In this exercise I search 15 crystals that contain selenium for a maximum zone-centre phonon frequency without LO shift of 161.5 cm⁻¹, within 7.0 cm⁻¹, calculating one candidate at a time with r2SCAN in GPAW.

The table below lists the mean nearest-neighbour distance of each candidate, taken from earlier calculations.

```
candidate             mean nearest-neighbour distance (Å)
Pb3Te2Se (P-3m1)                                     3.18
Hg2TeSe (R3m)                                        2.72
Li2Se (antifluorite)                                 2.60
ZnCdSe2 (P3m1)                                       2.50
LiSbSe2 (Cm)                                         2.63
InAgSe2 (P-4m2)                                      2.62
MgZnSe2 (R-3m)                                       2.68
ZnHg3TeSe2S (Amm2)                                   2.58
Sn2PbSe3 (P-3m1)                                     3.02
Cd2SeS (R3m)                                         2.57
ZnCdSe2 (P6_3mc)                                     2.50
MgZn3Se4 (P-4m2)                                     2.47
CdHg3Se4 (P-43m)                                     2.67
Cd2SeS (P-6m2)                                       2.78
MgCdTeSe (Pmm2)                                      2.67
```

For crystals that contain selenium, a larger mean nearest-neighbour distance has mostly gone with a lower maximum zone-centre phonon frequency without LO shift in earlier results, and this guides my choice. I start with ZnHg3TeSe2S. The calculation gives 226.5 cm⁻¹. This is too high, so I take a crystal with a larger mean nearest-neighbour distance next: Cd2SeS (P-6m2), whose mean nearest-neighbour distance is 2.78 Å. It gives 219.9 cm⁻¹. Too high. The next candidate should have a larger mean nearest-neighbour distance, so I pick Sn2PbSe3 (3.02 Å), which gives 158.4 cm⁻¹. So this crystal is the one I wanted, and I stop here.